What pressure puts the density of Zn2HgTe2Se (P3m1) at 7.0 g/cm³? Within 0.1 g/cm³ is good enough. We try settings one by one with Stillinger-Weber in LAMMPS. Runs are possible at 0, 2, 4 and 6 GPa. That's the full list.

The first run is at 6 GPa, and it gives 7.2 g/cm³.
Our value is too high. Because pressure raises the density, the next step is 2 GPa. It gives 6.8 g/cm³.
Draw a straight line through the last two runs. It hits the target at about 4.0 GPa. The nearest setting we can use is 4 GPa. There we get 7.0 g/cm³.
That is within the tolerance. We stop here.